To find where the uniaxial stress of GaN (wurtzite) comes to 6.554 GPa, within 0.600 GPa, we vary the strain along [0001] under uniaxial stress and calculate each setting with PBE in CP2K. We can compute the crystal only at -2, -1, +1 and +2 %.

At -1 %, the calculation returns -3.289 GPa. So far the result is too low, and physics points the way: more stretching needs more tensile stress. The search therefore tries +2 % and obtains 6.342 GPa. That meets the target of 6.554 GPa within the tolerance, so no further runs are needed.